### A target volume per atom among crystals with the half-Heusler structure

Using r2SCAN in GPAW, we calculate the volume per atom of 12 crystals with the half-Heusler structure one at a time until one reaches 22.11 Å³, within 0.30 Å³.

Each candidate's mean atomic mass is known already. These values are listed below.

```json
[
  {"candidate": "ScTlGe", "mean atomic mass (u)": 107.32},
  {"candidate": "LiCdP", "mean atomic mass (u)": 50.11},
  {"candidate": "ScRhTe", "mean atomic mass (u)": 91.82},
  {"candidate": "TiRuTe", "mean atomic mass (u)": 92.18},
  {"candidate": "LiMgSn", "mean atomic mass (u)": 49.98},
  {"candidate": "ScNiSb", "mean atomic mass (u)": 75.14},
  {"candidate": "MgAuSb", "mean atomic mass (u)": 114.35},
  {"candidate": "VCoSi", "mean atomic mass (u)": 45.99},
  {"candidate": "VPtSi", "mean atomic mass (u)": 91.37},
  {"candidate": "MgZnSi", "mean atomic mass (u)": 39.26},
  {"candidate": "YPtSb", "mean atomic mass (u)": 135.25},
  {"candidate": "NbFeBi", "mean atomic mass (u)": 119.24}
]
```

Since earlier results for crystals with the half-Heusler structure show that a higher mean atomic mass mostly comes with a larger volume per atom, we choose the next candidate with this in mind.

VCoSi is calculated first, and its volume per atom is 13.09 Å³.

That is too low, so the next candidate should have a higher mean atomic mass: YPtSb, with 135.25 u, which gives 23.77 Å³.

A straight line through the last two results puts the target at a mean atomic mass of about 121.38 u. Of the candidates left, NbFeBi comes nearest with 119.24 u, and it gives 18.47 Å³.

After three runs, the search stops without finding the crystal it was meant to find. The rule behind the search and the values obtained so far place the wanted mean atomic mass between 119.24 u and 135.25 u, but no remaining candidate has a mean atomic mass in that range. Of the crystals computed, YPtSb came closest, with 23.77 Å³.